I want to find the biaxial strain in the (001) plane at which Sc3InN (Pm-3m) has a density of 5.028 g/cm³, within 0.008 g/cm³. For this, I run PBEsol calculations in VASP. I can run the calculations only at the following settings: -1, -0.5, 0, +0.5 and +1 %.

At 0 %, the first calculation yields 5.071 g/cm³. The result so far is too high. Since stretching a crystal usually lowers its density, I move to +0.5 %, which gives 5.032 g/cm³. This is within the tolerance, so I stop here.